The question is which strain along [100] under uniaxial stress gives TaNbCN (Pm) a transverse strain of -0.9 %, within 0.1 %. Runs at several settings with r2SCAN in VASP answer it. For reference, the available settings are -3, -1.5, +1.5 and +3 %, and no others.

Starting at +1.5 %, the calculation gives -0.5 %.

It is known that a crystal that is stretched in one direction usually shrinks across it. With the current value too high, the next setting to try is +3 %, which yields -1.1 %. No setting meets the target of -0.9 %. The neighbouring settings +1.5 % and +3 % give results on either side of it, and both fall outside the tolerance. Of these, +3 % comes closest at -1.1 %. Interpolating linearly, the target would be reached at about +2.5 %.